Of 11 crystals of space group Imma, the one whose band gap equals 2.33 eV to within 0.09 eV is to be identified. Calculations are done singly, with r2SCAN using VASP. The table below lists the mean nearest-neighbour distance of the candidates, taken from previous calculations.

```
candidate  mean nearest-neighbour distance (Å)
VRu                                      2.541
ZrTiSe4                                  2.599
LiPTeO6                                  1.789
Ca3SiSe                                  2.854
Sn3PbSeS3                                2.933
CaMgHN                                   2.154
Ca3SiS                                   2.778
ZrNbN2                                   2.243
LaZrNO2                                  2.167
InCu                                     2.614
Ca3SiO                                   2.509
```

In earlier work on crystals of space group Imma, crystals with a larger mean nearest-neighbour distance have mostly shown a smaller band gap. The next candidate is chosen with this in mind. The first calculation, for Ca3SiSe, yielded 0.71 eV. Too low. Following the rule of thumb, ZrNbN2 was chosen next for its smaller mean nearest-neighbour distance of 2.243 Å, and it gave 0.00 eV. The rule of thumb did not hold for ZrNbN2, whose result lies further from the target. The mean nearest-neighbour distance alone is not decisive, so the search proceeds. As the value is too low, the search moved to a smaller mean nearest-neighbour distance, choosing LiPTeO6 (1.789 Å). The calculation gave 2.58 eV. The value lies above the target. The next calculation was for CaMgHN, which has a larger mean nearest-neighbour distance (2.154 Å), and the result was 2.34 eV. This identifies the crystal in question, and no further candidates were examined.